Aim: find the strain along [010] under uniaxial stress at which Ti3TaSi2Ge2 (Pmmm) has a mean nearest-neighbour distance of 2.595 Å, within 0.001 Å. Calculations with r2SCAN in VASP. Available settings for the runs: 0, +1.5, +3 and +4.5 %. No other values can be run.

At +4.5 % the first run gives 2.581 Å. The starting setting was the end of the available range, and its value was too low. The search can move in one direction only. Next: +3 %, giving 2.588 Å. Straight-line estimate: +1.5 %. Next run at the nearest available setting, +1.5 %. Result 2.595 Å. The target was 2.595 Å, and this result is within tolerance. Done.